**Finding the biaxial strain in the (001) plane that gives MgSiO3 (C2/c) a chosen minimum direct gap**

We seek the biaxial strain in the (001) plane at which MgSiO3 (C2/c) has a minimum direct gap of 4.858 eV, to within 0.010 eV, and we use PBE in Quantum ESPRESSO to find it. We can run the calculation only at -3, -1.5, 0, +1.5 and +3 %.

A first calculation at 0 % returns 4.768 eV. We are below the target but cannot yet tell which way to move, so we calculate at +1.5 % as well. This gives 4.715 eV. The last two runs, joined by a straight line, point to roughly -2.5 %. We choose -3 %, the nearest available setting, and find 4.854 eV. This lies within the tolerance, and the search ends after three runs.